**Which of the crystals of space group R-3m has the wanted maximum zone-centre phonon frequency without LO shift**

Which of 13 crystals of space group R-3m has a maximum zone-centre phonon frequency without LO shift of 685.9 cm⁻¹, within 10.0 cm⁻¹? We answer this by calculating the maximum zone-centre phonon frequency without LO shift with PET-OMat-S in UPET, one candidate after the other.

The following table gives the known mean atomic mass of each candidate.

```
candidate   mean atomic mass (u)
Sn2PN                         71
AgMo                         102
Ru6GeAs                       94
Co3RuSi8                      42
CrIn2FeCu4                    74
Pb5SeS4                      124
Al8Ge5B                       42
TiCrC2                        31
Al2Ni2Ag                      56
GaInN2                        53
NaBiS2                        74
ZrSn3Se8                      90
Cr6GaSi                       51
```

Among crystals of space group R-3m, a higher mean atomic mass has mostly gone with a lower maximum zone-centre phonon frequency without LO shift in earlier results, and the search uses this to choose the next candidate.

The search begins with Ru6GeAs, whose maximum zone-centre phonon frequency without LO shift is 293.0 cm⁻¹.

Too low, so we choose a lower mean atomic mass. The next candidate is TiCrC2 (31 u), which gives 689.8 cm⁻¹.

This is the crystal the search was looking for.